### Searching crystals that contain platinum for a target transverse speed of sound

Which of 13 crystals that contain platinum has a transverse speed of sound of 2.29 km/s, within 0.04 km/s? The transverse speed of sound is calculated with PET-OMat-S in UPET, one candidate at a time.

The following table lists the mean nearest-neighbour distance of each candidate, taken from earlier calculations.

| candidate | mean nearest-neighbour distance (Å) |
|---|---|
| TiAlPt2 (P4/mmm) | 2.687 |
| Al5CoNi2PtRu (Amm2) | 2.515 |
| PdPtSi2 (Pmn2_1) | 2.440 |
| TiNiPt (Imm2) | 2.622 |
| Ga2Pt9Sn (P-3m1) | 2.785 |
| Fe2Ni2PdPt3 (Pmm2) | 2.627 |
| CoNiCuPt (Pmmm) | 2.593 |
| MnFe3Pt4 (I4/mmm) | 2.698 |
| Ti2PdPtGe4 (Pm) | 2.599 |
| FePtSi4 (R-3m) | 2.328 |
| Ni3PtRu4 (P4/mmm) | 2.596 |
| Zr3HfPt4Ge4 (P-43m) | 2.677 |
| MgAlPt2 (P2_1) | 2.595 |

Since earlier results for crystals that contain platinum show that those with a larger mean nearest-neighbour distance mostly have a lower transverse speed of sound, the mean nearest-neighbour distance of each candidate offered a guide to where its transverse speed of sound would lie.

For the first candidate, PdPtSi2, the calculated transverse speed of sound is 2.58 km/s. The result lies above the target. The next candidate therefore has a larger mean nearest-neighbour distance: Al5CoNi2PtRu, at 2.515 Å, which gives 3.01 km/s. Contrary to the rule of thumb, Al5CoNi2PtRu lies further from the target, which shows that the mean nearest-neighbour distance alone does not decide the result. The search goes on. With the value too high, a candidate with a larger mean nearest-neighbour distance follows. Ga2Pt9Sn, whose mean nearest-neighbour distance is 2.785 Å, gives 1.85 km/s. A straight line through the last two results puts the target at a mean nearest-neighbour distance of about 2.683 Å. Of the candidates left, TiAlPt2 comes nearest (2.687 Å), and it gives 2.20 km/s. The last two results, joined by a straight line, point to a mean nearest-neighbour distance of about 2.662 Å. Running Zr3HfPt4Ge4 (2.677 Å), the nearest remaining, gives 2.31 km/s. This matches the target of 2.29 km/s, so the search stops with this crystal.